At which strain along [001] under uniaxial stress does the density of WMo (Cmmm) reach 14.645 g/cm³, within 0.009 g/cm³? We answer this with PBE calculations in the unnamed plane-wave code. Only the settings -1.6, -0.8, 0, +0.8 and +1.6 % are available for runs.

We start at -0.8 % and obtain 14.597 g/cm³. So far the result is too low. We know that stretching a crystal usually lowers its density. This points to -1.6 % as the next setting, which gives 14.641 g/cm³. This meets the target of 14.645 g/cm³ within the tolerance, and the search stops.